**Candidate search by change in volume per atom across bismuth-doped crystals**

Question: which of 11 bismuth-doped crystals has a change in volume per atom of 5.0 %, within 0.2 %? The change in volume per atom is calculated for one candidate at a time with SCAN in VASP. Below are the candidates with their distance to the site's neighbours, obtained in earlier calculations.

| candidate | crystal structure | defect | mean distance to neighbours (Å) |
|---|---|---|---|
| MgTe | Imm2 | Bi-doped, +0.5% biaxial strain in the (110) plane, cell of 32 atoms | 2.8621 |
| Ge3N4 | I-43d | Bi-doped, cell of 28 atoms | 2.1879 |
| Si3Ge5Sn2 | R3m | Bi-doped, cell of 30 atoms | 2.7644 |
| SiGe | R3m | Bi-doped, cell of 42 atoms | 2.6796 |
| ZnTe | P6_422 | Bi-doped, cell of 24 atoms | 2.6620 |
| Mg2Sn | antifluorite | Bi-doped, cell of 24 atoms | 3.0261 |
| Ir3RuO8 | Cmmm | Bi-doped, cell of 24 atoms | 2.1522 |
| PbSnS2 | P4/mmm | Bi-doped, cell of 32 atoms | 2.8781 |
| Pb2SeS | R-3m | Bi-doped, +1.5% biaxial strain in the (0001) plane, cell of 28 atoms | 2.9270 |
| TaCu3S4 | P-43m | Bi-doped, cell of 32 atoms | 2.6967 |
| OsO2 | P4_2/mnm | Bi-doped, cell of 24 atoms | 2.2214 |

Within bismuth-doped crystals, the distance to the site's neighbours and the change in volume per atom have tended to move in opposite directions: those with a larger distance to the site's neighbours mostly have a smaller change in volume per atom. This informs the choice.

Bi-doped TaCu3S4 was calculated first and gives 2.3 %.

Next, Bi-doped OsO2, picked for its smaller distance to the site's neighbours of 2.2214 Å because the last value was too low. It returns 5.1 %.

Target of 5.0 % met. This crystal is the one the search was after.